Goal: the pressure where AgCl (rock salt)'s mean nearest-neighbour distance comes to 2.7227 Å, within 0.0050 Å. Calculations are done with PBE+D3(BJ) in VASP 6.6.1. Runs are possible only at 0, 2, 4, 6 and 8 GPa.

The first run is at 6 GPa. It gives 2.6688 Å. At this point the value is too low. The next setting follows from a known fact: pressure usually brings the atoms closer together. So we take 2 GPa. This gives 2.7200 Å. The value lies within the tolerance, so we stop.